### Lattice parameter a across crystals with the spinel structure: looking for a match

Goal: among 9 crystals with the spinel structure, one with a lattice parameter a of 9.207 Å, within 0.090 Å. I run PBEsol in GPAW on the candidates one after the other. I list the known mean atomic mass of every candidate here:

| candidate | mean atomic mass (u) |
|---|---|
| In2CuS4 | 60 |
| MgAl2Se4 | 56 |
| Cr2FeS4 | 41 |
| Al2CdS4 | 42 |
| Mg2SiO4 | 20 |
| FeNi2S4 | 43 |
| GeNi2O4 | 36 |
| Cr2CuSe4 | 69 |
| In2CdO4 | 58 |

Among crystals with the spinel structure, a higher mean atomic mass has mostly gone with a larger lattice parameter a in earlier results, so I let that guide the choice.

The first candidate is MgAl2Se4, and its lattice parameter a comes out as 10.738 Å. The result is above the target, so I picked GeNi2O4, with a lower mean atomic mass of 36 u. Result: 8.219 Å. The last two results point, along a straight line, to a mean atomic mass near 44 u. I ran FeNi2S4, whose mean atomic mass is 43 u, and got 9.258 Å. Close enough to 9.207 Å. This is the one.